# Finding the biaxial strain in the (001) plane at which BiSb (P2/c) attains a chosen in-plane stress

The aim here is to find at which biaxial strain in the (001) plane the in-plane stress of BiSb (P2/c) comes to -0.5 GPa, within 0.1 GPa. I answer this with AM05 calculations in SIESTA 5.4.2. Calculations can be carried out only at the following settings: -1, -0.5, +0.5 and +1 %.

My first run used +0.5 % and gave a value of 0.5 GPa. Given that more stretching needs more tensile stress, and that the value so far was too high, the appropriate next setting was -0.5 %. At this setting I found -0.5 GPa. With this value inside the tolerance, I stopped the search after two runs in total.